**A search by Young's modulus among crystals that contain aluminium**

Calculations with PET-OMAD-S in UPET 0.3.1, one candidate at a time, should find which of 10 crystals that contain aluminium has a Young's modulus of 61.2 GPa within 9.0 GPa.

Earlier calculations provide the following values of the formation energy for the candidates.

```
candidate    structure  formation energy (eV/atom)
Al2InAs2P         P3m1                       -0.36
ScAlAu2        Heusler                       -0.73
Sc2AlIn2N5         R3m                       -0.98
AlIr         CsCl type                       -0.92
Al2GaInSb4        Pmm2                       -0.10
Ti2TaAl5          Pmm2                       -0.35
Al2Ga2Sb3As         Pm                       -0.17
Ti2Al5Mo          Pmm2                       -0.33
AlTlHgTe4          I-4                       -0.21
Al3InN4         I4/mmm                       -0.82
```

Among crystals that contain aluminium, a higher formation energy mostly goes with a lower Young's modulus, as earlier results show. The search uses this to choose its candidates. For Ti2TaAl5, the first candidate, the calculated Young's modulus is 181.5 GPa. This is too high, so the next candidate has a higher formation energy: Al2GaInSb4, with -0.10 eV/atom. It gives 63.4 GPa. With this result, the search has found the crystal it needs.